## GeO2 (rutile): determination of the pressure that yields a target electronic permittivity

For GeO2 (rutile), the pressure is varied until the electronic permittivity comes within 0.01 of 4.46, with each setting calculated in Quantum ESPRESSO 7.5 at the PBEsol level. Runs are possible at the following settings only: 0, 2.5, 5, 7.5 and 10 GPa.

At 0 GPa, a value of 4.50 is obtained in the first run.
With the first run made at a limit of the range and its value too high, settings on only one side are left for consideration. 5 GPa is selected next. The result is 4.40.
From a linear estimate based on the last two results, the target is expected near 2.0 GPa. The closest setting that can be used is 2.5 GPa, where 4.45 is obtained.
The target is thereby met within the tolerance, so no further runs are made.